We search 9 crystals that contain phosphorus for a minimum direct gap of 1.31 eV, within 0.04 eV. Each candidate is calculated in turn with PBE+D3(BJ) in PySCF. The crystal structures had been relaxed with PBE before these calculations. The known mean atomic mass of the candidates is as follows.

| candidate | structure | mean atomic mass (u) |
|---|---|---|
| Al2GaAsP2 | P3m1 | 43.43 |
| AlGaInP3 | P3m1 | 50.74 |
| AlInP2 | P3m1 | 50.94 |
| Al5As4P | R3m | 46.56 |
| Al6SbAs3P2 | Cm | 47.53 |
| Al6As5P | Cm | 47.29 |
| AlIn3P4 | Pmm2 | 61.92 |
| Al2AsP | P-4m2 | 39.96 |
| Al5SbAs3P | Imm2 | 51.24 |

The choice follows a trend seen in earlier results for crystals that contain phosphorus. Those with a higher mean atomic mass mostly have a smaller minimum direct gap.

First comes AlGaInP3. Its result is 0.97 eV. This lies below the target. We therefore try Al2GaAsP2, whose mean atomic mass is lower, at 43.43 u. Its result is 1.53 eV. The last two results define a straight line. It meets the target at a mean atomic mass of about 46.30 u. Al5As4P, at 46.56 u, is nearest among those left. It yields 1.95 eV. For Al5As4P, the value moved away from the target, contrary to the rule of thumb. The mean atomic mass alone does not decide the result. We continue. Since the result is too high, Al6SbAs3P2 comes next. Its mean atomic mass of 47.53 u is higher. The calculation gives 1.32 eV. This is the crystal that was looked for. The search took four runs.